Matching a desired elastic constant C11 within crystals that contain gallium

An elastic constant C11 of 37.1 GPa, within 7.0 GPa, was sought among 14 crystals that contain gallium by calculating one candidate at a time with PBEsol in VASP.

The volume per atom of each candidate, as known from earlier calculations, is listed in the following table.

\begin{tabular}{lrr}
\hline
candidate & structure & volume per atom (Å³) \\
\hline
NaGaTe2 & I4/mcm & 27.6 \\
ScGaAg2S4 & I-42m & 22.0 \\
AlGa3S6 & R3 & 17.7 \\
Zn4Ga2O7 & P6\_3/mmc & 11.2 \\
ScAl2GaO6 & R3 & 9.5 \\
Al3GaSb2As2 & P-4m2 & 25.8 \\
GaCu3N & Pm-3m & 12.1 \\
Sc2GaInSe6 & R3 & 23.6 \\
GaCuO2 & R-3m & 10.9 \\
GaAgHg2Se4 & I-42m & 26.6 \\
Ga3InN4 & P-43m & 12.3 \\
GaNO4 & I-4 & 11.1 \\
ScGaAsP & R3m & 24.1 \\
Y2GaAg & P4/mmm & 22.4 \\
\hline
\end{tabular}

Earlier results for crystals that contain gallium show that those with a larger volume per atom mostly have a lower elastic constant C11. This relation was used to guide the choice of candidates.

The first candidate is Y2GaAg, whose elastic constant C11 was calculated as 103.6 GPa.

The target having been exceeded, NaGaTe2 was chosen for its larger volume per atom of 27.6 Å³. Its calculation gave 32.7 GPa.

This crystal is thus the one that was looked for, and no further candidates were calculated.